### Which of the films that contain tungsten has the wanted surface energy

We're looking among 9 films that contain tungsten for one with a surface energy of 1.81 J/m², give or take 0.08 J/m². Each candidate is calculated with PET-OMat-S in UPET 0.3.1, one after the other.

The table below lists the mean nearest-neighbour distance for every candidate, taken from earlier calculations.

| candidate | crystal structure | film | mean nearest-neighbour distance (Å) |
|---|---|---|---|
| NiPtW(010) | Imm2 | 7.5 Å | 2.594 |
| WMo(010) | Cmmm | 6.7 Å | 2.681 |
| WMo2(110) | I4/mmm | 4.4 Å | 2.563 |
| VWSi4(010) | Cmmm | 11.7 Å | 2.526 |
| MnW(010) | Cmmm | 12.8 Å | 2.580 |
| Ta4WC5(010) | Immm | 6.6 Å | 2.167 |
| Ni4W(110) | I4/m | 12.0 Å | 2.509 |
| TaW2(001) | Fmmm | 13.5 Å | 2.730 |
| WAs2(100) | C2/m | 12.0 Å | 2.574 |

For films that contain tungsten, the mean nearest-neighbour distance and the surface energy have mostly risen together in earlier results: a larger mean nearest-neighbour distance, a higher surface energy. That tells us where to look next.

1. Let's begin with MnW(010). Its surface energy is 2.81 J/m².
2. Since that's too high, we look for a smaller mean nearest-neighbour distance. For Ta4WC5(010) the mean nearest-neighbour distance is 2.167 Å, and the result is 1.04 J/m².
3. The value is below the target, so we move to Ni4W(110), with its larger mean nearest-neighbour distance of 2.509 Å. It gives 2.59 J/m².

So where does that leave us? Going by the results so far and the rule we used to steer the search, the crystal we want should have a mean nearest-neighbour distance somewhere between 2.167 Å and 2.509 Å. None of the candidates we haven't tried yet falls in that window. The closest we got was Ta4WC5(010), at 1.04 J/m², so after three runs this is where the search ends without a match.